# Finding a target density among crystals that contain zirconium

The task is to find a crystal with a density of 5.002 g/cm³, within 0.090 g/cm³. There are 15 crystals that contain zirconium to choose from. We calculate them one by one with r2SCAN+D3(BJ) in the unnamed code. The mean atomic mass is already known for every candidate. The table lists it.

```
candidate            mean atomic mass (u)
ZrHf2Se5S (Cm)                         97
ZrSnS4 (P-3m1)                         56
Zr2Se3S (P2_1)                         75
ZrHf4Ti3S16 (P-3m1)                    61
ZrHf4Se8S2 (P3m1)                     100
Zr3TiAl3Sn (Pm)                        65
ZrHf3Se12 (Cm)                         98
Zr2HfSe2S4 (Cm)                        72
ZrWTe2S2 (P-6m2)                       99
ZrTeSe (P-3m1)                         99
KZr2BiO6 (C2/m)                        53
Zr3WO8 (P-4m2)                         49
Zr3Si (P4_2/n)                         75
Zr2SiGeO8 (I-4m2)                      34
ZrSe2 (I4_1/amd)                       83
```

Earlier results for crystals that contain zirconium show a pattern. Those with a higher mean atomic mass mostly have a higher density. We use this to choose the next candidate.

The search begins with Zr3Si, which gives 6.158 g/cm³. This lies above the target. So we move to a lower mean atomic mass. Zr3WO8 has 49 u and gives 7.508 g/cm³. The result for Zr3WO8 moved away from the target, against the rule of thumb. So the mean atomic mass is not all that counts. We continue the search. Since the result is too high, a lower mean atomic mass is required. The candidate Zr2SiGeO8 (34 u) gives 5.036 g/cm³. This is the crystal we want. It took three runs to find it.